We look for the thickness of a film with (110) faces that brings the electron affinity of AlAs (zinc blende) to 4.287 eV (tolerance 0.030 eV), using RPBE in VASP. The geometries are those relaxed beforehand with PBEsol. Runs are possible only at 6, 10, 14.1 and 18.1 Å.

We start at 14.1 Å and get 4.401 eV. That is too high. One run does not show which way to go, so a second run follows at 18.1 Å. It gives 4.294 eV. With this result inside the tolerance, the search ends. It takes two runs in all.